Finding the biaxial strain in the (001) plane that gives La2WO6 (I-42m) the in-plane stress we want

The question here is at which biaxial strain in the (001) plane the in-plane stress of La2WO6 (I-42m) reaches -1.8 GPa, within 0.2 GPa. We'll answer it with CHGNet 0.3.0 calculations in the chgnet package. Keep in mind that the choices are -2, -1, +1 and +2 %. We can't do a run at any other setting.

First try: +2 %, which gives 1.9 GPa.

We know that more stretching needs more tensile stress. With the current value too high, the sensible next step is -1 %, and that gives -1.0 GPa.

A straight line through the last two runs hits the target at about -1.8 %. The nearest setting we can use is -2 %, which gives -1.9 GPa.

So we're within the tolerance, and that ends the search.